ZrNb3N4 (R-3m): mean nearest-neighbour distance controlled by pressure

We sought the pressure at which the mean nearest-neighbour distance of ZrNb3N4 (R-3m) reaches 2.212 Å within 0.001 Å, using PET-MAD-S 1.6 calculations in UPET. Calculations are available only at the following settings: 0, 2, 4 and 6 GPa.

The first setting, 0 GPa, gives a value of 2.224 Å. Because pressure usually brings the atoms closer together, a value that is too high indicates on which side the target lies. The next run was therefore made at 2 GPa and yielded 2.217 Å. The straight line through the last two points meets the target at roughly 3.4 GPa. We therefore ran 4 GPa, the nearest available setting, and obtained 2.212 Å. The tolerance is thus satisfied, and the search terminates after three runs.